**Finding the thickness of a film with (110) faces that gives CdSiBi2 (I-42d) a chosen mean nearest-neighbour distance**

Task: find the thickness of a film with (110) faces that gives CdSiBi2 (I-42d) a mean nearest-neighbour distance of 2.6585 Å, within 0.0030 Å. The answer comes from r2SCAN calculations done in the unnamed plane-wave code. The available settings are 4.6, 6.9, 9.2 and 11.5 Å, and no others can be run.

The first run, at 6.9 Å, gives 2.7113 Å.

This is above the target, and one run cannot tell which way to move. A second run at 11.5 Å gives 2.7232 Å.

The last step went the wrong way. The next run is on the other side, at 4.6 Å, and gives 2.6585 Å.

This is within the tolerance, and the search ends after three runs.